At which share of Ti replaced by Hf does the band gap of Y4Ti3SnO14 (R-3m) reach 4.700 eV, within 0.030 eV? We answer this with HSEsol calculations in VASP 6.6.1. Before the calculations, the structures were relaxed with r2SCAN. We can only run the calculations at 0, 33.3, 66.7 and 100 %.

First run: 100 %, giving 5.138 eV. The first run used an end setting and gave a value that was too high. Only settings on one side remain. The next is 66.7 %, which gives 4.686 eV. The result meets the tolerance. We stop here. An interpolation between runs puts exactly 4.700 eV at about 67.7 %.